**Screening films with (101) faces for a target net spin moment per atom**

The task is to identify which of 10 films with (101) faces has a net spin moment per atom of 1.93 μB, within 0.07 μB. The net spin moment per atom is calculated with r2SCAN in the unnamed code, one candidate at a time. The crystal structures used in these calculations had previously been relaxed with PBE.

Earlier calculations provide the density of states near the Fermi level for every candidate, as given in the following table.

| candidate | crystal structure | film | DOS within 0.2 eV of the Fermi level (states/eV per atom) |
|---|---|---|---|
| CrSb2(101) | I4/mcm | 10.8 Å | 0.563 |
| LaMn2Si2(101) | I4/mmm | 11.3 Å | 0.645 |
| FeNi(101) | P4/mmm | 4.1 Å | 0.903 |
| Fe3Ni5Ru2(101) | – | 10 Å, Ru at the surface | 0.679 |
| Cu3SO2(101) | – | 8 Å, S at the surface | 0.300 |
| Al2Fe3Ni5(101) | – | 10 Å, Al at the surface | 0.519 |
| KFe2As2(101) | I4/mmm | 7.2 Å | 0.647 |
| NiPt(101) | P4/mmm | 8.7 Å | 0.823 |
| Mn2Fe3Ni5(101) | – | 10 Å, Mn at the surface | 0.633 |
| Cu3SeO2(101) | – | 8 Å, Se at the surface | 0.327 |

For films with (101) faces, earlier results indicate that the net spin moment per atom is mostly larger where the density of states near the Fermi level is higher. This trend is used to choose the next candidate. The first calculation, for Fe3Ni5Ru2(101), gives 1.41 μB. As the result falls short of the target, the next candidate should have a higher density of states near the Fermi level. NiPt(101), at 0.823 states/eV per atom, is chosen and yields 0.71 μB. Contrary to expectation, the result for NiPt(101) moves away from the target. Since the density of states near the Fermi level does not account for everything, the search is continued. As the result falls short of the target, the next candidate should have a higher density of states near the Fermi level. FeNi(101), at 0.903 states/eV per atom, is chosen and yields 1.91 μB. Accordingly, this is the crystal sought, and the search is concluded.